Calculations with PBEsol in ABINIT were used to find at which biaxial strain in the (100) plane the density of Se (Pmma) came to 6.00 g/cm³, within 0.01 g/cm³. The available settings were limited to -1.2, 0, +1.2 and +2.4 %, and no runs were made at other values.

A first calculation at +2.4 % yielded 5.89 g/cm³.

The value so far was too low. Since stretching a crystal usually lowers its density, the next run used +1.2 %, which gave 5.94 g/cm³.

The straight line through the two most recent results crossed the target near −0.2 %. At 0 %, the nearest available setting, the result was 6.00 g/cm³.

This was within the tolerance, and the search ended.